## Screening crystals that contain niobium for a target effective electron mass

Among 9 crystals that contain niobium, one with an effective electron mass of 0.47 mₑ, within 0.02 mₑ, is sought. Calculations with r2SCAN in the unnamed plane-wave code are run one candidate at a time.

Earlier calculations give the band gap of each candidate. The table lists these values.

```
candidate	structure	band gap (eV)
NbCu3Se3S	R3m	1.6
KLiNb2O6	R3	3.3
Nb2S5	Pbam	0.6
Y2TaNbO8	C2	4.2
Sr5Ta2Nb2O15	P-3m1	3.7
KNaNb2O6	R3m	2.8
TaNbO5	Pmc2_1	3.2
NbAgS3	R3c	0.6
Ba3Nb2MnO9	P-3m1	1.1
```

Among crystals that contain niobium, a larger band gap mostly goes with a larger effective electron mass. This follows from earlier results and guides the search. The first candidate is Y2TaNbO8. Its effective electron mass comes out at 3.10 mₑ. This is too high, so the next candidate has a smaller band gap: Nb2S5, with 0.6 eV. It gives 0.48 mₑ. The result for Nb2S5 is 0.48 mₑ, which meets the target of 0.47 mₑ. The search needed two runs.